# Which pressure sets the elastic constant C13 of PbTiO3 (P4mm) to a given value

Calculations with PET-OMAD-S in UPET 0.3.1 were used to find the pressure at which the elastic constant C13 of PbTiO3 (P4mm) is 126.4 GPa, within 5.0 GPa. There are no runs outside 0, 5, 10 and 20 GPa, so intermediate settings cannot be checked.

First run, at 0 GPa: 71.4 GPa. Result of the first run is too low, and it was taken at the outermost setting. The search therefore continues on the only side left, with 10 GPa, giving 129.3 GPa. The target was 126.4 GPa, and this result is within the tolerance, which ends the search. Interpolated between the runs, 126.4 GPa exactly corresponds to about 9.50 GPa.